The minimum direct gap of BN (P-6m2) is to reach 5.876 eV, within 0.006 eV, by a suitable choice of strain along [11-20] under uniaxial stress. Calculations with HSE06@PBE in GPAW find it. All crystal structures had first been relaxed with rev-vdW-DF2. Only the settings -3, -1.5, 0, +1.5 and +3 % can be used for runs.

Start at 0 %: the result is 5.832 eV.

The value is below the target, but one point gives no direction. A second run at +1.5 % gives 5.779 eV.

A straight line through the last two runs reaches the target at about -1.2 %. The nearest available setting is -1.5 %, which gives 5.873 eV.

Close enough to 5.876 eV, within the tolerance. Done.

All runs described above appear in the table below, in the sequence in which they were carried out.

<table>
<tr><th>strain (%)</th><th>minimum direct gap (eV)</th></tr>
<tr><td>0</td><td>5.832</td></tr>
<tr><td>1.5</td><td>5.779</td></tr>
<tr><td>-1.5</td><td>5.873</td></tr>
</table>